The task is to find which of 11 crystals of three elements has a Debye temperature of 216.5 K, within 20.0 K. The Debye temperature is calculated for one candidate at a time, with SevenNet-0 in SevenNet. Earlier calculations supply the mean nearest-neighbour distance. The table gives it for every candidate.

```
candidate         mean nearest-neighbour distance (Å)
Ni2PdPt (I4/mmm)                               2.6278
Al3InO6 (Pc)                                   1.9137
B2SbAs (P-4m2)                                 2.1507
TaCrO4 (Cmcm)                                  1.8839
K2CaH4 (I4/mmm)                                2.3576
GaB3P4 (P-43m)                                 2.0370
ThK2F6 (P-62m)                                 2.4287
Cu5Pb2O6 (P-31m)                               1.9757
Mg6CdO7 (I4/mmm)                               2.1033
CuAgSn2 (P-3m1)                                2.7074
Ta2NbN3 (P3)                                   2.1042
```

The candidates are crystals of three elements. For such crystals of three elements, earlier results link a larger mean nearest-neighbour distance with a lower Debye temperature in most cases. The choice relies on this link. First candidate: Al3InO6. The calculation gives 687.2 K. The result is too high. Next comes CuAgSn2, with a larger mean nearest-neighbour distance of 2.7074 Å. Its value is 144.3 K. Linear estimate: the target lies at a mean nearest-neighbour distance of about 2.6018 Å. Among those left, Ni2PdPt is closest, with 2.6278 Å. It gives 299.0 K. After three runs, the search stops. The wanted crystal should have a mean nearest-neighbour distance from 2.6278 Å to 2.7074 Å. That follows from the results and the rule used so far. No candidate left to try lies in this interval. The closest result is that of CuAgSn2, with 144.3 K.